Question: which of these 11 crystals that contain aluminium reaches a minimum direct gap of 3.97 eV, within 0.20 eV? We answer it with r2SCAN0 in the unnamed plane-wave code, one candidate per run. The structures used here come from an earlier relaxation with PBEsol, which is another method. The mean atomic mass of each candidate is already known. It is listed below.

| candidate | structure | mean atomic mass (u) |
|---|---|---|
| ScAlGa2O6 | R3 | 31 |
| LuAlGa2O6 | R3 | 44 |
| Al2Ga4As3P3 | Pm | 54 |
| Al2Ga4Sb3P3 | Pm | 66 |
| YAl3Ga2N6 | P3m1 | 33 |
| LuZr2AlO7 | Imma | 45 |
| AlPO4 | I-4 | 20 |
| YAlInN3 | P3m1 | 45 |
| AlAs | zinc blende | 51 |
| InAlN2 | Cm | 42 |
| AlGa2InO6 | R3 | 38 |

This rule holds for crystals that contain aluminium in earlier results: if the mean atomic mass is higher, the minimum direct gap is mostly smaller. It guides the search. We start with LuAlGa2O6. Its minimum direct gap comes out as 6.64 eV. Too high. We move to a higher mean atomic mass and choose Al2Ga4As3P3, whose mean atomic mass is 54 u. The result is 2.85 eV. The linear estimate for the mean atomic mass is about 51 u. No crystal left matches it exactly. AlAs comes closest with 51 u and gives 3.90 eV. This value is close enough to 3.97 eV. We have found our crystal.